The aim was to find, among 13 films with (001) faces, a crystal whose ionisation energy is 7.27 eV to within 0.10 eV. Each candidate was calculated separately using r2SCAN in VASP 6.6.1. Listed here is the mean nearest-neighbour distance of each candidate, as obtained in earlier calculations.

```
candidate,crystal structure,film,mean nearest-neighbour distance (Å)
AlGaS3(001),C2/m,6.8 Å,2.232
PdF2(001),rutile,3.5 Å,1.926
LuVO4(001),I4_1/a,11.0 Å,1.811
CaBr2(001),rutile,8.8 Å,2.803
AgPbAsS3(001),P2_1/c,7.2 Å,2.406
YAsO4(001),I4_1/a,5.6 Å,1.797
InAs(001),Pa-3,3.8 Å,2.594
BaGeO3(001),P2_12_12_1,6.4 Å,1.931
SnS2(001),Fd-3m,10.5 Å,2.525
PbF2(001),P4_12_12,10.0 Å,2.318
RbBSe3(001),P2_1/c,11.9 Å,2.322
MgGeO2(001),Pnma,10.1 Å,1.890
BaSrTe2(001),–,"13 Å, Ba at the surface",3.352
```

For films with (001) faces, previous results indicate that the mean nearest-neighbour distance and the ionisation energy tend to move in opposite directions: where the mean nearest-neighbour distance is larger, the ionisation energy is mostly lower. This informs the order of candidates.

1. For the first candidate, LuVO4(001), the ionisation energy comes out as 7.75 eV.
2. That is too high, so the next candidate should have a larger mean nearest-neighbour distance: BaGeO3(001), at 1.931 Å. It gave 5.45 eV.
3. Since the result is below the target, I chose a crystal with a smaller mean nearest-neighbour distance, namely MgGeO2(001) (1.890 Å), which gave 5.60 eV.

I have to report that the search did not turn up the crystal. From the data collected so far, and following the selection rule, its mean nearest-neighbour distance ought to lie between 1.811 Å and 1.890 Å. No candidate that has not yet been tried sits in that window. For reference, the closest result was 7.75 eV for LuVO4(001).